### Which of the crystals that contain caesium has the wanted formation energy

The question was which of 15 crystals that contain caesium had a formation energy of -1.629 eV/atom, within 0.100 eV/atom. We calculated the formation energy one candidate at a time, with r2SCAN in the unnamed plane-wave code. Each candidate had a volume per atom from previous calculations. These values are listed below.

| candidate | structure | volume per atom (Å³) |
|---|---|---|
| Cs3RbPt2Cl12 | P-4m2 | 29.951 |
| Cs2Cd2Br3Cl3 | Pmm2 | 31.574 |
| CsYO2 | P6_3/mmc | 20.609 |
| CsP4F13 | I-4 | 17.321 |
| CsScMo2O8 | P-3m1 | 19.865 |
| CsSnBr3 | Pnma | 37.370 |
| CsLaZrHfO6 | Cm | 14.518 |
| CsSe2O6 | Fd-3m | 13.071 |
| CsSnI3 | cubic perovskite | 48.198 |
| Cs2InCuCl6 | Fm-3m | 26.723 |
| Cs3Ag3Bi2 | P-6m2 | 41.686 |
| Cs3Na2Br5 | I4/mmm | 41.350 |
| CsSn2Cl5 | I4/mcm | 31.732 |
| Cs2LiCoF6 | R-3m | 15.785 |
| CsLuAg8Sb4 | C2/m | 23.723 |

The choice followed earlier results for crystals that contain caesium. In these, the formation energy was mostly higher where the volume per atom was larger.

1. First came Cs3Ag3Bi2. Its formation energy was 0.146 eV/atom.
2. Above the target. A crystal with a smaller volume per atom was needed. We took CsYO2 (20.609 Å³), which gave -2.678 eV/atom.
3. A linear estimate placed the target at a volume per atom of about 28.438 Å³. Among the remaining crystals, Cs3RbPt2Cl12 was closest at 29.951 Å³. It came out at -1.518 eV/atom.
4. Fitting a straight line to the last two results gave a volume per atom of about 29.057 Å³. The next run was on Cs2InCuCl6, with 26.723 Å³. The value was -1.639 eV/atom.

That was within the tolerance, so this crystal was the one sought. No more crystals were tried.